Which of these 11 films that contain indium has an ionisation energy of 6.90 eV, within 0.04 eV? We calculate the ionisation energy one candidate at a time with LDA in GPAW.

Here is the band gap of every candidate, as found in earlier calculations.

\begin{tabular}{lrrr}
\hline
candidate & crystal structure & film & band gap (eV) \\
\hline
InBAs2(11-20) & R3m & 7.5 Å & 0.4 \\
In5Sb3As2(110) & – & 11 Å, As at the surface & 0.4 \\
GaInBiAs(11-20) & P3m1 & 4.3 Å & 1.3 \\
AlInSbN(11-20) & R3m & 3.8 Å & 1.6 \\
AlInCu2O4(010) & C2/m & 4.5 Å & 0.5 \\
AlIn2Sb3(11-20) & P3m1 & 9.0 Å & 0.7 \\
In2O3(0001) & R-3c & 7.2 Å & 1.7 \\
In5Bi2Sb3(110) & – & 11 Å, Bi at the surface & 0.4 \\
Sc2InN3(110) & I4/mmm & 4.5 Å & 1.1 \\
GaIn2AsP2(010) & Imm2 & 18.3 Å & 0.8 \\
Al2In2As3P(010) & Cm & 10.2 Å & 0.8 \\
\hline
\end{tabular}

In earlier results for films that contain indium, those with a larger band gap have tended to show a higher ionisation energy, and we use that to choose the next candidate.

Starting with GaIn2AsP2(010), we get an ionisation energy of 5.10 eV. The result is below the target, so the next pick has a larger band gap. That is In2O3(0001), with 1.7 eV, and it gives 6.89 eV. This crystal meets the target of 6.90 eV, which completes the search.